**The strain along [110] under uniaxial stress that gives WO3 (ReO3 type) a chosen maximum zone-centre phonon frequency without LO shift**

The aim is to find the strain along [110] under uniaxial stress at which the maximum zone-centre phonon frequency without LO shift of WO3 (ReO3 type) reaches 572.77 cm⁻¹, within 1.00 cm⁻¹. Calculations with PBEsol in GPAW answer this. The set of possible settings was limited to -1.5, -1, -0.5 and 0 %.

Run one is at 0 %, with a result of 564.03 cm⁻¹. Since the first setting lies at one end of the range, a result that is too low leaves only one side open. The search moves to -0.5 %. This run gives 572.50 cm⁻¹. The result falls within the tolerance. In total, the search took two runs.